# Protocol: finding a chosen formation energy within a set of crystals of space group R3m

Which of 14 crystals of space group R3m has a formation energy of -2.45 eV/atom, within 0.10 eV/atom? The formation energy is calculated for one candidate at a time with MACE-MPA-0+D3(BJ) in MACE 0.3.16.

Before the search starts, the mean nearest-neighbour distance of the candidates is already available from earlier calculations. The values are collected here.

```
candidate    mean nearest-neighbour distance (Å)
Zn4Se3O                                    2.276
CsLiTaNbO6                                 2.026
Bi4Te3O3                                   2.695
Ga2TeSe                                    2.499
HfSi3O8                                    1.641
GePbP2                                     2.417
Ga2In2AsP3                                 2.446
HgPbTeSe                                   2.811
ScSb3Te4Se2                                2.896
Zn3GaInO6                                  1.990
Ga4InAs2P3                                 2.413
WTeS                                       2.527
Mg5Zn3O8                                   2.113
Ga2In3As3P2                                2.493
```

Earlier results for crystals of space group R3m show that those with a larger mean nearest-neighbour distance mostly have a higher formation energy. This guides the choice of the next candidate. WTeS is calculated first, and its formation energy is -0.44 eV/atom. Since the value is too high, the next crystal should have a smaller mean nearest-neighbour distance. The choice is CsLiTaNbO6, at 2.026 Å, and it yields -2.58 eV/atom. A straight line through the last two results puts the target at a mean nearest-neighbour distance of about 2.056 Å. Of the remaining candidates, Mg5Zn3O8 comes nearest (2.113 Å), and it gives -2.41 eV/atom. With this the search is complete. This crystal meets the target of -2.45 eV/atom within the tolerance.